Worked example: the share of P replaced by As at which GaP (zinc blende) reaches a given band gap

For GaP (zinc blende) we seek the share of P replaced by As that brings its band gap to 1.138 eV, allowing a tolerance of 0.050 eV. The calculations are run with LDA in CP2K 2026.2. It should be borne in mind that the computations are limited to 0, 25, 50, 75 and 100 %.

The first run, at 75 %, gives 0.730 eV. We are below the target, but with only one point we cannot say which way to move. A run at 50 % gives 1.013 eV. The direction was correct but the distance too small, so 25 % comes next, giving 1.150 eV. The value is now close enough to 1.138 eV, and no further runs are needed. Interpolated between the runs, the setting for exactly 1.138 eV comes out at about 27.2 %.

All of the calculations discussed so far are summarised below, in the order in which they were made.

<table>
<tr><th>share replaced (%)</th><th>band gap (eV)</th></tr>
<tr><td>75</td><td>0.730</td></tr>
<tr><td>50</td><td>1.013</td></tr>
<tr><td>25</td><td>1.150</td></tr>
</table>